At what biaxial strain in the (0001) plane does the in-plane stress of HgPbO3 (R32) come to −3.89 GPa? A result within 0.40 GPa is accepted, and each run is made with PBE in VASP 6.6.1. Only a limited set of settings is available for the calculations, namely -2, -1, +1 and +2 %.

At −1 %, the calculation yields −2.00 GPa.

The next setting is fixed by the observation that more stretching needs more tensile stress. As the present value is too high, the run is made at −2 %. It gives −4.01 GPa.

This value is accepted, as it lies within the tolerance of the target.

If the results are interpolated, exactly −3.89 GPa is expected at about −1.94 %.